Using VASP 6.6.1 and PBE+D3(BJ), we search for the biaxial strain in the (0001) plane at which Bi8Te9 (R-3m) reaches a volume per atom of 34.34 Å³ within 0.03 Å³. Calculations are available only at the following settings: 0, +0.75, +1.5 and +2.25 %.

A first calculation at 0 % returns 33.72 Å³. Recall that stretching a crystal usually gives it more volume. The value so far being too low, the next run takes +1.5 %, and the result is 34.15 Å³.

Fitting a straight line to the last two results puts the target at roughly +2.16 %. Running at +2.25 %, the nearest setting, gives 34.36 Å³. Here the result meets the target within the tolerance, and the search is complete after three runs.

All of the runs discussed in the steps above are summarised in the table that follows, in the order they were made.

| strain (%) | volume per atom (Å³) |
|---|---|
| 0 | 33.72 |
| 1.5 | 34.15 |
| 2.25 | 34.36 |